At which share of Si replaced by Ge does the lattice parameter c of MoSi2 (P6_222) hit 6.64 Å, within 0.01 Å? We find out by running PBEsol calculations in GPAW. For this study, runs are limited to 0, 33.3, 50, 83.3 and 100 %, with nothing in between.

Our first run is at 83.3 %. It comes out at 6.72 Å.

That is too high, and one run does not show which way to move, so the second run goes at 33.3 %. It gives 6.64 Å. That result is within the tolerance, which wraps up the search after two runs.